A survey of crystals that contain indium for a prescribed minimum optical phonon frequency

The aim here is to identify, among 10 crystals that contain indium, a crystal whose minimum optical phonon frequency equals 40.33 cm⁻¹ within 2.00 cm⁻¹. Candidates are calculated one after another with PET-OMat-S in UPET. For each candidate, the bulk modulus has been determined in earlier calculations. These values are collected below.

```
candidate          bulk modulus (GPa)
LuZnInNi (F-43m)                89.97
GaIn2As2N (Cm)                  67.90
ScInCu (P6_3/mmc)               79.59
Lu3InN4 (P4/mmm)               162.75
In4CuAuSn4 (C2)                 47.90
In7As2P5 (Imm2)                 54.76
InAs (NiAs type)                55.04
InCd2CuS4 (I-42m)               58.23
In2NiCu4Ag (Pm)                109.68
Sc4InN5 (R-3m)                 186.49
```

Earlier results for crystals that contain indium show that those with a higher bulk modulus mostly have a higher minimum optical phonon frequency, and this guides the choice of candidates.

The search begins with GaIn2As2N, whose minimum optical phonon frequency is calculated to be 60.19 cm⁻¹. Being too high, this value points to a crystal with a lower bulk modulus. In4CuAuSn4, with 47.90 GPa, is calculated next and gives 33.60 cm⁻¹. A straight line through the preceding two results meets the target at a bulk modulus of approximately 52.96 GPa. The candidate closest to this is In7As2P5, with 54.76 GPa, and it yields 39.38 cm⁻¹. This identifies the crystal sought, and the search concludes after three runs.